The task is to find, among 10 crystals of three elements, a crystal with a band gap of 7.25 eV to within 0.30 eV. Each candidate is calculated in turn with G0W0@PBE in VASP. The calculations start from structures that had already been relaxed with PBEsol. The table below gives the known mean atomic mass of each candidate.

<table>
<tr><th>candidate</th><th>structure</th><th>mean atomic mass (u)</th></tr>
<tr><td>ZrSnO4</td><td>I-4m2</td><td>45.66</td></tr>
<tr><td>TaFeSb</td><td>half-Heusler</td><td>119.52</td></tr>
<tr><td>Al3InN4</td><td>P3m1</td><td>31.47</td></tr>
<tr><td>HfGeO4</td><td>I4_1/a</td><td>52.52</td></tr>
<tr><td>AlB2N3</td><td>Cmc2_1</td><td>15.10</td></tr>
<tr><td>Mg3ZnO4</td><td>C2/m</td><td>25.29</td></tr>
<tr><td>MgPbN2</td><td>R-3m</td><td>64.88</td></tr>
<tr><td>Cs2TiCl6</td><td>Fm-3m</td><td>58.49</td></tr>
<tr><td>NaPF6</td><td>R-3</td><td>20.99</td></tr>
<tr><td>GaAlN2</td><td>R-3m</td><td>31.18</td></tr>
</table>

Earlier results for crystals of three elements show that those with a higher mean atomic mass mostly have a smaller band gap, and this guided the choice of candidates.

The first calculation, for GaAlN2, yields 3.67 eV. Since the result lies below the target, we turn to a crystal with a lower mean atomic mass, namely NaPF6 (20.99 u), which yields 12.47 eV. Following a linear estimate of about 27.03 u for the mean atomic mass, we choose Mg3ZnO4, the closest remaining candidate at 25.29 u, and obtain 5.46 eV. After three runs, no untried candidate remains with a mean atomic mass between 20.99 u and 25.29 u, which is the interval where the results and the guiding rule place the wanted crystal. Of the crystals computed, Mg3ZnO4 came closest, with 5.46 eV.